## Search among crystals of space group R32 for a specified minimum direct gap

This entry records the search for a crystal, among 11 crystals of space group R32, with a minimum direct gap of 4.163 eV, within 0.100 eV. The minimum direct gap is calculated with r2SCAN in GPAW 26.7.0, one candidate at a time. Each candidate is listed below with its previously known mean atomic mass.

| candidate | mean atomic mass (u) |
|---|---|
| ZrIn2PbO6 | 62.4 |
| Ga3InB4O12 | 28.0 |
| Sc2ZrPbO6 | 48.4 |
| Ag3SBr | 87.1 |
| BaZrAl2O6 | 37.9 |
| RbZn2BCl2O3 | 38.4 |
| SiO2 | 20.0 |
| ScAlO3 | 24.0 |
| GaInO3 | 46.5 |
| Ga7Te10 | 103.8 |
| RbZn2BBr2O3 | 48.3 |

In earlier results for crystals of space group R32, those with a higher mean atomic mass have, for the most part, a smaller minimum direct gap. The selection of candidates takes this into account.

The search begins with SiO2, for which the calculated minimum direct gap is 6.351 eV.

That is too high, so the next candidate has a higher mean atomic mass: ZrIn2PbO6, at 62.4 u. It gives 2.499 eV.

A linear estimate from the two most recent results places the target near a mean atomic mass of 44.1 u. The closest remaining candidate is GaInO3 (46.5 u), which yields 2.506 eV.

With the value too low, ScAlO3 is chosen next for its lower mean atomic mass of 24.0 u. The calculation returns 5.056 eV.

From the last two results, a linear estimate suggests a mean atomic mass of about 31.9 u. The nearest candidate still available is Ga3InB4O12, with a mean atomic mass of 28.0 u. It returns 3.464 eV.

The search ends here without a match. Judging by the results obtained so far and by the rule that guided the search, the crystal sought should have a mean atomic mass between 24.0 u and 28.0 u, yet none of the candidates not yet computed falls within that interval. The closest value found was that of Ga3InB4O12, at 3.464 eV.